We ask at which pressure the mean nearest-neighbour distance of RbCl (rock salt) reaches 3.2840 Å, within 0.0050 Å, and answer with PBE+D3(BJ) calculations in CP2K. Runs are available at 0, 0.5, 1 and 2 GPa and at no other setting.

Our first run uses 2 GPa and returns 3.2098 Å.

With the value too low, the study turns to the side that the physics favours, because pressure usually brings the atoms closer together. It runs 1 GPa and obtains 3.2552 Å.

A straight line through the two latest points meets the target near 0.37 GPa. At 0.5 GPa, the closest available setting, we obtain 3.2821 Å.

The result lies within the tolerance, which ends the search after three runs.

The table below lists every run described above, in the order we carry them out.

| pressure (GPa) | mean nearest-neighbour distance (Å) |
|---|---|
| 2 | 3.2098 |
| 1 | 3.2552 |
| 0.5 | 3.2821 |